The aim is to find, among 9 crystals of space group P2_1 that contain oxygen, one with a minimum direct gap of 3.222 eV, within 0.100 eV. Candidates are calculated one after the other with PBE in GPAW.

Candidates, with their mean atomic mass as already known:

| candidate | mean atomic mass (u) |
|---|---|
| YTaO4 | 55.64 |
| ZrTiO4 | 33.85 |
| LuNbO4 | 55.31 |
| LuVO4 | 48.32 |
| TiSiO4 | 23.32 |
| LuTaO4 | 69.99 |
| Hf2S3O | 78.19 |
| CsPH2O4 | 28.74 |
| HfSiO4 | 45.10 |

Earlier results for crystals of space group P2_1 that contain oxygen show that those with a higher mean atomic mass mostly have a smaller minimum direct gap. This guides the choice of candidates. For CsPH2O4, the first candidate, the minimum direct gap is 5.158 eV. Too high. A crystal with a higher mean atomic mass is chosen, YTaO4 (55.64 u), and gives 3.417 eV. Since the value is above the target, the search moves to a higher mean atomic mass. LuTaO4, at 69.99 u, yields 3.325 eV. This is too high, so the next candidate has a higher mean atomic mass: Hf2S3O, with 78.19 u. It gives 1.605 eV. No match was found in this search. Based on the computed values and the rule used to pick candidates, the crystal sought should have its mean atomic mass between 69.99 u and 78.19 u. The untried candidates all lie outside this range. LuTaO4 came closest, with 3.325 eV.